**A target band gap among crystals that contain scandium**

This search covers 13 crystals that contain scandium. The target is a band gap of 0.7 eV, within 0.1 eV. LDA calculations in VASP are run for one candidate at a time.

For each candidate, the mean nearest-neighbour distance is already available from earlier calculations. These values are collected in the following table.

```
candidate	mean nearest-neighbour distance (Å)
Sc2InN3 (C2/m)	2.20
ScSn2BiO6 (P4/mmm)	2.16
LuScAlN3 (Imm2)	2.13
Sc2GeSnO7 (Cm)	1.87
ScInCdO4 (R3m)	2.09
YScAlN3 (Imm2)	2.14
LuScAs2O8 (I-4m2)	1.78
LiScAuSn (F-43m)	2.84
ScPdSb (half-Heusler)	2.70
ScAlGa2Se6 (R3)	2.51
ScTi6Ta (P-6m2)	2.83
La3Sc (P6_3/mmc)	3.42
ScAl2InN4 (Pmmm)	2.14
```

For crystals that contain scandium, earlier results link the mean nearest-neighbour distance and the band gap. Where the mean nearest-neighbour distance is larger, the band gap is mostly smaller. This guides the selection. We start with LuScAs2O8. The calculation gives 3.7 eV. This is too high. A crystal with a larger mean nearest-neighbour distance is next: ScTi6Ta, with 2.83 Å. It gives 0.0 eV. The target is estimated at a mean nearest-neighbour distance of about 2.63 Å by a straight line through the last two points, and ScPdSb, with 2.70 Å, is the closest remaining choice. It gives 0.3 eV. A straight line through the last two results puts the target at a mean nearest-neighbour distance of about 2.53 Å. Of the crystals left, ScAlGa2Se6 comes nearest with 2.51 Å, and it gives 0.6 eV. This crystal fulfils the target of 0.7 eV. The search is complete.